In this part we want to find which of 10 crystals that contain iridium has a density of states near the Fermi level of 0.33 states/eV per atom, within 0.03 states/eV per atom. The density of states near the Fermi level is calculated for one candidate at a time with LDA in Elk. The geometries were relaxed first, using PBEsol, and then kept fixed for these calculations. Here is the mean atomic mass of each candidate, which is known before the search starts.

| candidate | structure | mean atomic mass (u) |
|---|---|---|
| NiIrSiGe | Pm | 88 |
| IrRu | P4/mmm | 147 |
| MgAlIr2 | Heusler | 109 |
| TiIr2W | P4/mmm | 154 |
| HfIr3 | Cu3Au type | 189 |
| YIr2 | cubic Laves | 158 |
| IrRu | R-3m | 147 |
| SrIr2 | cubic Laves | 157 |
| Ga2CuIr | Heusler | 99 |
| PdIr3 | Cu3Au type | 171 |

Among crystals that contain iridium, earlier results show that a higher density of states near the Fermi level is mostly found where the mean atomic mass is higher. This guided our choice.

We started with HfIr3, which gives 0.70 states/eV per atom. The value is above the target, so we picked YIr2, which has a lower mean atomic mass (158 u). Its result is 0.59 states/eV per atom. This is too high, so next we tried a crystal with a lower mean atomic mass: IrRu (P4/mmm), whose mean atomic mass is 147 u. It gives 0.90 states/eV per atom. This goes against the rule of thumb: IrRu (P4/mmm) takes us further from the target. Clearly the mean atomic mass does not decide everything, so we continued. Being too high, the value points to a lower mean atomic mass. Accordingly, Ga2CuIr (99 u) is calculated next, giving 0.41 states/eV per atom. The linear estimate from the last two results is a mean atomic mass of about 91 u. We chose NiIrSiGe, the nearest of those left at 88 u, and got 0.35 states/eV per atom. So this is the crystal we were looking for.